Using MACE 0.3.16 with MACE-MPA-0+D3(BJ), I went through 13 crystals of three elements one at a time to find one with a volume per atom of 23.9 Å³, within 0.7 Å³.

The mean atomic mass is already known for each candidate:

<table>
<tr><th>candidate</th><th>structure</th><th>mean atomic mass (u)</th></tr>
<tr><td>TiNiGe</td><td>half-Heusler</td><td>60</td></tr>
<tr><td>VP2O7</td><td>P2_1</td><td>22</td></tr>
<tr><td>ZnSnO2</td><td>Imma</td><td>54</td></tr>
<tr><td>LiNO3</td><td>R-3c</td><td>14</td></tr>
<tr><td>Si4SnC5</td><td>R3m</td><td>29</td></tr>
<tr><td>RbKS3</td><td>Cmc2_1</td><td>44</td></tr>
<tr><td>La2Se2O</td><td>Pnma</td><td>90</td></tr>
<tr><td>SbSI</td><td>Pnma</td><td>94</td></tr>
<tr><td>TiGe2O6</td><td>C2</td><td>32</td></tr>
<tr><td>LuNbO4</td><td>P2/c</td><td>55</td></tr>
<tr><td>GaAlP2</td><td>R3m</td><td>40</td></tr>
<tr><td>NaMnO2</td><td>P-1</td><td>27</td></tr>
<tr><td>Mg2SeS</td><td>P-4m2</td><td>40</td></tr>
</table>

Guide for the choice: in earlier results for crystals of three elements, those with a higher mean atomic mass mostly also have a larger volume per atom.

First candidate: VP2O7. Its volume per atom comes out at 12.9 Å³.

Too low. Going to a higher mean atomic mass, I picked TiNiGe (60 u), which gives 14.6 Å³.

The result is below the target, so the next candidate should have a higher mean atomic mass. SbSI has 94 u and comes out at 29.8 Å³.

A linear estimate from the two most recent results suggests a mean atomic mass of approximately 81 u. The nearest remaining candidate is La2Se2O, with 90 u, which yields 24.1 Å³.

So this crystal is the one, and no further candidates need checking.